This memo reports a search for the share of B replaced by Sn at which BP (wurtzite) has a maximum gap near the Fermi level of 0.936 eV, to within 0.010 eV. All runs use PBEsol in SIESTA. Before these calculations, all structures were relaxed using r2SCAN. Runs are available only at 0, 2.78, 4.17 and 6.25 %.

First, at 6.25 %: 0.676 eV. Too low at the extreme setting means every candidate left lies on one side of it. The next run uses 2.78 % and returns 0.877 eV. Continuing in the same direction to 0 % yields 0.937 eV. This lies within tolerance of the target of 0.936 eV, and the search ends after three runs.